To find the biaxial strain in the (0001) plane that brings the mean nearest-neighbour distance of BN (P6_3/mmc) to 1.421 Å within 0.002 Å, a series of rev-vdW-DF2 calculations was run in Quantum ESPRESSO. Calculations are, however, available only at -3, -2, -1 and 0 %, so the answer must be drawn from these settings alone.

The first run, at -3 %, gives 1.407 Å.

Because stretching a crystal usually moves its atoms apart, a value that is too low indicates which side of the range to explore. The next run, at -2 %, yields 1.421 Å.

This agrees with the target of 1.421 Å to within the tolerance, and the search ends after two runs.